**Finding a crystal with a chosen effective hole mass among crystals of four elements**

Which of 15 crystals of four elements has an effective hole mass of 0.6 mₑ, within 0.1 mₑ? To find out, the effective hole mass was calculated for one candidate after another with GLLB-SC in GPAW. Prior to the calculations reported here, each structure was relaxed with PBEsol. The following table shows the minimum direct gap of each candidate, which was obtained in earlier calculations.

```
candidate    structure  minimum direct gap (eV)
SrAlSiH           P3m1                      2.1
MgCd2HgTe4          Cm                      1.5
Zn3PbTe2Se2         Cm                      1.9
SrZnCdAs2         P3m1                      0.5
Si2As3PO14          P1                      5.1
HfSiGe4N8          R3m                      3.1
Zn3Sb2S2Cl8       C2/m                      4.6
KAg2PS4          I-42m                      3.0
Cs2LiVS4          Fddd                      2.7
GePb2Te2S         P3m1                      1.0
Al4Ga4AsP7        P3m1                      2.1
Zn3CdHgTe5          Cm                      1.2
MgTi2GeO6           R3                      3.0
CdSn2PbS4         C2/m                      1.3
Cd5HgTe5S           Cm                      1.0
```

Previous results indicate that, for crystals of four elements, those with a larger minimum direct gap tend to have a larger effective hole mass as well. I used this to select the candidates.

For the first candidate, MgTi2GeO6, the effective hole mass is 3.4 mₑ. As this is too high, a crystal with a smaller minimum direct gap was needed, and GePb2Te2S, at 1.0 eV, gives 0.3 mₑ. A linear estimate based on the last two results suggests a minimum direct gap of about 1.2 eV. Of the remaining crystals, Zn3CdHgTe5 (1.2 eV) lies nearest to this, and its result is 0.2 mₑ. For Zn3CdHgTe5 the value went the wrong way, which shows that the minimum direct gap does not decide everything. The search carries on from here. Since the result is too low, I moved to MgCd2HgTe4, whose minimum direct gap is larger at 1.5 eV, and this gives 0.2 mₑ. As this is too low, a crystal with a larger minimum direct gap was needed, and Zn3PbTe2Se2, at 1.9 eV, gives 0.6 mₑ. This is close enough to 0.6 mₑ to meet the tolerance, so this crystal is the one that was wanted.